The question was which of 8 crystals that contain magnesium has a minimum direct gap of 4.30 eV, within 0.10 eV. I calculated the minimum direct gap one candidate at a time with r2SCAN+rVV10 in the unnamed plane-wave code. For the geometries, I used structures relaxed with PBEsol. The mean atomic mass was already known for every candidate, as listed below.

| candidate | mean atomic mass (u) |
|---|---|
| Mg4ZnO5 (C2/m) | 24 |
| Mg2ZnHgS4 (Cm) | 55 |
| Mg6SnO7 (R-3m) | 27 |
| MgTiGeO5 (Amm2) | 28 |
| Mg2Pd3O8 (P6_3mc) | 38 |
| Mg6ZnO7 (R-3m) | 23 |
| Mg2As2O7 (C2/m) | 28 |
| MgZnSeS (R3m) | 50 |

Among crystals that contain magnesium, a higher mean atomic mass has mostly gone with a smaller minimum direct gap in earlier results. That steered which candidate I picked next.

First up was MgTiGeO5, with a result of 3.40 eV. Too low, so I picked Mg6ZnO7, whose mean atomic mass of 23 u is lower. Its result was 4.26 eV. This one fits, and the search ended after two runs.